Our question: among 14 crystals with the zinc-blende structure, which one has a Fermi velocity of 3.8 ×10⁵ m/s, to within 0.1 ×10⁵ m/s? Each candidate is calculated separately with LDA in GPAW 26.7.0. From earlier calculations, we already know the volume per atom of each candidate. They are listed here.

| candidate | volume per atom (Å³) |
|---|---|
| ZnN | 10.97 |
| ZrN | 14.48 |
| MoN | 11.86 |
| CoN | 9.08 |
| InGe | 27.42 |
| GePb | 30.36 |
| CuS | 16.40 |
| MoC | 12.22 |
| NiSb | 21.34 |
| InSi | 26.19 |
| TaC | 13.44 |
| WN | 12.02 |
| FeN | 8.96 |
| HS | 10.02 |

Earlier results tell us something helpful about crystals with the zinc-blende structure: those with a larger volume per atom mostly have a higher Fermi velocity. We let this guide the search.

1. Our first calculation is for MoC, with a result of 4.0 ×10⁵ m/s.
2. Too high. The next candidate should have a smaller volume per atom, so we take ZnN, at 10.97 Å³, and get 4.8 ×10⁵ m/s.
3. This is a reminder that a rule of thumb can fail: ZnN took us further from the target. The volume per atom is not the only factor, so we keep searching. To bring the value down toward the target, we try CoN, with a smaller volume per atom of 9.08 Å³. The result is 5.1 ×10⁵ m/s.
4. With CoN, the search moved away from the target despite the rule of thumb. The volume per atom does not decide everything, and we continue. To bring the value down toward the target, we try FeN, with a smaller volume per atom of 8.96 Å³. The result is 3.8 ×10⁵ m/s.

This crystal matches the target closely enough, and the search is complete.